For Al6As5P (Pm), the biaxial strain in the (001) plane is varied until the minimum direct gap lies within 0.030 eV of 1.581 eV. The minimum direct gap at each setting is calculated with HSE06@PBE in GPAW. The geometries come from a prior relaxation with r2SCAN. Runs are available only at -4.5, -3, -1.5 and 0 %.

The first run, at 0 %, gives 2.085 eV.

A run at one limit of the range gave a value that is too high. The search can only move inward from there. Next comes -1.5 %, with a result of 1.963 eV.

Moving on in the same direction to -3 % gives 1.791 eV.

A linear estimate from the last two runs puts the target near -4.8 %. The closest setting available is -4.5 %, and it yields 1.572 eV.

This meets the target of 1.581 eV within the allowed deviation. No further runs are needed.